# Locating the pressure at which SnO2 (rutile) attains a required minimum direct gap

To identify the pressure giving a minimum direct gap of 1.180 eV (tolerance 0.030 eV) for SnO2 (rutile), we performed PBE calculations in FLEUR MaX-R8.1 at several settings. Structural relaxation had been carried out with PBEsol before the present calculations. Runs are available at 0, 4, 8 and 12 GPa and at no other settings.

At 0 GPa, the calculated value is 0.979 eV. Since the first run was made at an extreme setting and the value obtained was too low, the remaining settings all lie on one side. Of these, 4 GPa is the next, and it gives 1.187 eV. With the target of 1.180 eV now matched within the tolerance, the search ends after two runs.